I want to know at which thickness of a film with (111) faces the mean nearest-neighbour distance of Fe (bcc) comes to 2.3664 Å, within 0.0020 Å. To find out, I run CHGNet 0.3.0 calculations in the chgnet package. I can only run the calculation at the following settings: 4.9, 7.3, 9.8 and 12.2 Å.

My first run is at 12.2 Å. The result is 2.4027 Å. At the extreme setting I started from, the result was too high. With just one direction left open, 9.8 Å is next, and it gives 2.3896 Å. The change was in the right direction, though not large enough. A run further on, at 7.3 Å, yields 2.3783 Å. The direction was right and the step too small. At 4.9 Å, further on, the value is 2.3664 Å. This result lies within the tolerance of the target value, so no further run is needed.